At what strain along [110] under uniaxial stress does the transverse strain of Mg2Al5 (I4/mmm) reach −0.460 %, within 0.080 %? We answer this with MEAM calculations in LAMMPS. Runs are limited to -2.4, -1.2, +1.2 and +2.4 %, and no intermediate settings are available.

A first calculation is made at +2.4 % and gives −0.825 %.

So far the value is too low. It is known that a crystal that is stretched in one direction usually shrinks across it. The search therefore moves to −1.2 %, which gives 0.422 %.

A linear estimate from the last two results places the target near +1.3 %. We therefore run at +1.2 %, the closest available setting, and obtain −0.421 %.

The target value is thus reached within the tolerance, and the search ends at this point.